For TaS2 (single layer), we look for the biaxial strain in its plane giving a minimum optical phonon frequency of 203 cm⁻¹, accepting results within 3 cm⁻¹. The calculations use PET-OMat-S in UPET 0.3.1. No intermediate settings are available, as runs are limited to 0, +1, +2 and +4 %.

Starting at 0 % gives a value of 230 cm⁻¹. The first run used a setting at the end of the available range, and its result was too high. Only settings on one side therefore remain, and the next to try is +1 %, which gives 222 cm⁻¹. A straight line through the last two runs reaches the target at about +3.4 %. The nearest available setting is +4 %, which gives 197 cm⁻¹. The runs at +1 % and +4 % fall on either side of the target. A run at +2 %, which lies between them, yields 212 cm⁻¹. The workflow reports no suitable setting. The target, 203 cm⁻¹, falls between the results of the adjacent settings +2 % and +4 %, and neither is within the tolerance. +4 % is the closer, giving 197 cm⁻¹. A linear estimate puts the crossing at about +3.2 %.